### Crystals that contain germanium screened by bulk modulus

Here we search 12 crystals that contain germanium for a bulk modulus of 88.3 GPa. The tolerance is 7.0 GPa. We calculate one candidate after the other with PBEsol in the unnamed code. We already know the volume per atom of each candidate from earlier calculations:

```
candidate   structure  volume per atom (Å³)
VMoSi2Ge2        Aem2                  13.7
HfTiGe2O8         I-4                   9.8
Si7Ge4C            Cm                  18.9
MgBeGe2As4        I-4                  22.0
Ru8SiGe7           R3                  13.9
TiTaGe2          R-3m                  17.1
HfRu2Ge        P4/mmm                  15.0
SiGe2Sn         P-4m2                  24.6
LiZnGe         P6_3mc                  15.8
TaWGe            P3m1                  16.9
GeSn2TeSe3         Cm                  26.2
MgCdGe2P4         I-4                  22.0
```

To choose, we use what earlier results show for crystals that contain germanium. Those with a larger volume per atom mostly have a lower bulk modulus.

First candidate: TiTaGe2. Its bulk modulus is 140.3 GPa. The result is too high. We move to a larger volume per atom and take MgBeGe2As4 (22.0 Å³). It gives 64.9 GPa. The result is too low. We move to a smaller volume per atom and take Si7Ge4C (18.9 Å³). It gives 91.6 GPa. The calculation for Si7Ge4C gives 91.6 GPa, which meets the target. The search took three runs.